We have 13 crystals that contain silver, and we want the one whose formation energy comes to −1.264 eV/atom, give or take 0.080 eV/atom. Each candidate gets its own PBEsol calculation in GPAW. For every candidate we already know the mean atomic mass, listed below.

| candidate | mean atomic mass (u) |
|---|---|
| Cs2MnAgF6 (Fm-3m) | 54.26 |
| AlAgGe2O6 (R-3) | 37.61 |
| CoCu2Ag3Sn2 (R3m) | 93.38 |
| FeAg2SnS4 (Fmm2) | 64.82 |
| AgReO4 (I4_1/a) | 59.68 |
| ZnAg6Sn (Pmm2) | 103.91 |
| KMnAgS2 (I-4m2) | 53.21 |
| InAg (C2/m) | 111.34 |
| Ag3Au (P-6m2) | 130.15 |
| NaAgICl (P4/mmm) | 73.30 |
| Cu4AgPt (Pm) | 92.86 |
| CoAg2 (fluorite) | 91.56 |
| Cu3Ag3Sn2 (Pmm2) | 93.96 |

For crystals that contain silver, earlier results suggest that a higher mean atomic mass mostly goes with a higher formation energy. That tells us which candidate to try. The first candidate is Cs2MnAgF6, which gives −2.301 eV/atom. This is below the target. The next crystal is CoAg2, whose mean atomic mass of 91.56 u is higher. It gives 0.782 eV/atom. Linearly, the last two results point to a mean atomic mass near 66.81 u. The closest candidate still open is FeAg2SnS4 at 64.82 u, which gives −0.255 eV/atom. Too high. AgReO4, whose mean atomic mass is 59.68 u, is lower in mean atomic mass and gives −1.256 eV/atom. This is the crystal we were looking for, so the search ends here.